## Tuning the mean nearest-neighbour distance of Ba2ZrTiO6 (P4/mmm) by biaxial strain in the (001) plane

Looking for the biaxial strain in the (001) plane that gives Ba2ZrTiO6 (P4/mmm) a mean nearest-neighbour distance of 2.1562 Å (within 0.0020 Å). Using rigid-ion Morse in LAMMPS. The available settings are -2.25, -1.5, -0.75 and 0 %. Nothing in between can be run.

Initial setting 0 %. Got 2.1785 Å. -1.5 % is next, because stretching a crystal usually moves its atoms apart and the value so far is too high. It gives 2.1572 Å. This meets the target of 2.1562 Å. Done after two runs.